This search goes through 14 crystals of space group P4/mmm, one at a time, until one shows a minimum direct gap of 4.53 eV within 0.20 eV. Method: HSE06@PBE in GPAW. The crystal structures had been relaxed with r2SCAN before these calculations. The mean atomic mass is already known for every candidate and is listed below.

| candidate | mean atomic mass (u) |
|---|---|
| KNaCl2 | 33.2 |
| KSn2BiO6 | 58.1 |
| TaHO2 | 53.5 |
| Tl2SnPbF6 | 84.9 |
| Sr3Zr2HfO9 | 51.2 |
| TaPbNO2 | 86.8 |
| K2PtF4 | 49.9 |
| CsRbSn2Br6 | 93.5 |
| HfAl2SnO6 | 44.7 |
| LaLuAl2O6 | 46.4 |
| Ca2SO | 32.1 |
| Cs2CdPbBr6 | 106.5 |
| SrHfAl2O6 | 41.6 |
| TaBrO2 | 73.2 |

For crystals of space group P4/mmm, earlier calculations found a smaller minimum direct gap mostly where the mean atomic mass is higher. The next candidate is picked on that basis.

The search begins with Sr3Zr2HfO9, whose minimum direct gap is 5.63 eV. Since the value is too high, TaBrO2 is tried next for its higher mean atomic mass of 73.2 u. It gives 3.55 eV. Linear estimate from the last two results: a mean atomic mass of about 62.8 u. Next is KSn2BiO6 (58.1 u), the closest left, with 4.35 eV. Found after three runs: this crystal is within the tolerance of the target value.